Finding the share of Ta replaced by Fe at which Ta (bcc) reaches a target density

This section seeks the share of Ta replaced by Fe that brings the density of Ta (bcc) to 13.9 g/cm³, within 0.4 g/cm³. The calculations are done with EAM in LAMMPS 22 Jul 2025. Within this work, runs are possible at 0, 25, 50, 75 and 100 % and at no other settings.

A first run is made at 75 % and gives 12.0 g/cm³. Since the value is too low and one run alone cannot show the direction, a second run follows at 100 %, giving 7.9 g/cm³. With the last step in the wrong direction, 50 % on the other side comes next, giving 14.2 g/cm³. Since this result is close enough to the target of 13.9 g/cm³, the search ends. Exactly 13.9 g/cm³ would follow, by interpolation between the runs, at about 53.4 %.